Which share of Zr replaced by Al gives ZrB2 (P6/mmm) a volume per atom of 8.438 Å³, within 0.090 Å³? Runs with r2SCAN in VASP settle the question. Calculations are available only at the following settings: 0, 33.3, 66.7 and 100 %.

A first run is made at 0 %. It gives 10.288 Å³.

Because the first setting lay at the limit of the range and the value came out too high, only one side is left to search. The run at 66.7 % gives 9.290 Å³.

Moving further in the same direction, the run at 100 % gives 8.433 Å³.

The value falls inside the tolerance around the target, 8.438 Å³, and the search ends.